### Finding the share of N replaced by C that gives ScN (rock salt) a target Debye temperature

The goal is the share of N replaced by C that brings the Debye temperature of ScN (rock salt) to 818.22 K, within 20.00 K. We calculate with MACE-MPA-0 in MACE 0.3.16. For this question, the data set offers runs at 0, 25, 50, 75 and 100 % and nowhere else.

The search begins at 50 %, which gives 730.53 K. That is too low, and one run does not show which way to go, so a second run follows at 75 %. It gives 643.63 K. A straight line through the two latest runs hits the target at roughly 25 %. At 25 %, the nearest available setting, the result is 815.86 K. This value falls within the tolerance of the target, so the search ends here after three runs.